### Identification of a crystal with a given shear modulus from among crystals of four elements

Using SevenNet-l3i5 in SevenNet 0.13.0, the shear modulus is calculated for one candidate after another, in order to find which of 10 crystals of four elements reaches 32.2 GPa within 4.0 GPa. For each candidate, the mean nearest-neighbour distance has already been calculated. The values are as follows.

| candidate | structure | mean nearest-neighbour distance (Å) |
|---|---|---|
| CdGeH2O4 | Pm | 1.41 |
| Na6ZnAlSn | Cm | 2.97 |
| Mg3CdHg2Te6 | Pm | 2.84 |
| RbLaHf2S6 | P4/mmm | 2.67 |
| Ti2Ta3NbC6 | Pm | 2.20 |
| CuAgGeTe3 | Cm | 2.63 |
| NiPd3Si3Ge | Pm | 2.42 |
| Al5GaSb3As3 | Pm | 2.56 |
| Hf3V3Al6C10 | P-3m1 | 2.08 |
| Li2NbVO6 | P4/m | 2.00 |

Among crystals of four elements, the shear modulus has in earlier results mostly fallen as the mean nearest-neighbour distance rises, and the search is guided accordingly.

1. For Li2NbVO6, the first candidate, the calculation gives 85.9 GPa.
2. Since the value is too high, a candidate with a larger mean nearest-neighbour distance is chosen, namely NiPd3Si3Ge (2.42 Å). The calculation gives 32.6 GPa.

As this agrees with the target value of 32.2 GPa within the tolerance, this crystal is the one sought.